The search covers 9 crystals that contain sulfur, with a target minimum direct gap of 3.330 eV and a tolerance of 0.070 eV. Calculations are made with G0W0@HSE06 in VASP 6.6.1, one candidate at a time. Structures relaxed beforehand with PBEsol were used. Each candidate is listed below together with its known mean atomic mass.

```
candidate  structure  mean atomic mass (u)
HgPtS2          P3m1                 114.9
NbCu3S4        P-43m                  51.5
MgZnS2         P-4m2                  38.5
VCu3S4         P-43m                  46.2
AgBiS2           R3m                  95.2
Zn4Te2SeS         Cm                  78.5
Cd4Te2SeS         Cm                 102.0
HgSnS2          P3m1                  95.9
HgPbSeS         P3m1                 129.7
```

Earlier results for crystals that contain sulfur show that those with a higher mean atomic mass mostly have a smaller minimum direct gap. This is used to guide the choice of candidates.

The first candidate is HgSnS2, with a minimum direct gap of 1.983 eV.

The result is too low. NbCu3S4, whose mean atomic mass is lower at 51.5 u, follows and gives 3.302 eV.

This crystal is therefore the one that was sought, and the search ends.